Strain along [100] under uniaxial stress as a control on the volume per atom of RuB4 (Pnnm)

We want the volume per atom of RuB4 (Pnnm) at 8.13 Å³, within 0.01 Å³. Calculations with PET-OMAD-S in UPET tell us which strain along [100] under uniaxial stress achieves this. We restrict the search to -2.4, -1.2, 0, +1.2 and +2.4 %, since these are the only settings at which a run is possible.

The first run, at -1.2 %, gives 8.06 Å³.
The last value is too low, and stretching a crystal usually gives it more volume. So we step to 0 %, where the calculation returns 8.10 Å³.
If we draw a straight line through the last two results, it hits the target near +0.9 %. At +1.2 %, the nearest setting, we obtain 8.14 Å³.
This result meets the target within the tolerance, and the search ends.